Picking out a crystal with the right density from crystals of two elements

Here we search among 13 crystals of two elements for a density of 8.609 g/cm³. A result within 0.500 g/cm³ counts as a match. We calculate the candidates one after another with r2SCAN in VASP 6.6.1. We already know the mean atomic mass of every candidate. It is shown in the table below.

```
candidate	structure	mean atomic mass (u)
RhW	P4/mmm	143.4
PtB	Cmcm	102.9
TiRu	CsCl type	74.5
NiSb	NiAs type	90.2
GeSn	Amm2	95.7
V3B2	P4/mbm	34.9
TiH	P4_2/mmc	24.4
Si5Ge11	P3m1	58.7
SbS	NiAs type	76.9
Ga3Ge2	P4/mbm	70.9
Al3Cu5	Cmmm	49.8
YAg2	P6/mmm	101.5
Hf2P	P-62m	129.3
```

Let us use what is already known about crystals of two elements. For these crystals, earlier results show that a higher mean atomic mass mostly comes with a higher density, and this helps us decide which candidate to try. We begin the search with PtB. The result is 15.780 g/cm³. The result is above the target. Moving to a lower mean atomic mass leads to V3B2, whose mean atomic mass is 34.9 u. The calculation gives 5.911 g/cm³. A linear estimate from the last two results suggests a mean atomic mass of about 53.5 u. Among the crystals still left, Al3Cu5 is nearest, at 49.8 u. Its result is 6.644 g/cm³. Joining the last two results with a straight line points to a mean atomic mass near 89.7 u. We choose NiSb, whose mean atomic mass of 90.2 u is closest, and get 8.754 g/cm³. This matches the target of 8.609 g/cm³, so this crystal is the one we were looking for. The search took four runs.